The density of NiSi2 (fluorite) as a function of biaxial strain in the (111) plane

At which biaxial strain in the (111) plane does the density of NiSi2 (fluorite) come to 4.963 g/cm³, within 0.010 g/cm³? We answer this with calculations using PBEsol in Quantum ESPRESSO 7.5. Calculations were possible only at -1.5, 0, +1.5 and +3 %.

The first run, at 0 %, gives 4.870 g/cm³. The value so far is too low. Since stretching a crystal usually lowers its density, the next setting should lie on the side that corrects this, so we try -1.5 %, which gives 4.959 g/cm³. With this result inside the tolerance, we can stop the search.